Runs with SevenNet-l3i5 in SevenNet 0.13.0 are used to find the share of O replaced by N at which Mg2ZrO4 (I-42d) has a lattice parameter a of 7.44 Å, to within 0.01 Å. Calculations are available only at the following settings: 0, 3.12, 6.25 and 12.5 %.

The first run, at 3.12 %, gives 7.41 Å. This is too low, and one run does not show which way to move, so a second run is made at 12.5 %. It gives 7.48 Å.

The last two runs, joined by a straight line, point to about 7.1 %. The nearest setting that can be used is 6.25 %, giving 7.44 Å. The result agrees with the target of 7.44 Å within the tolerance, so the search stops here.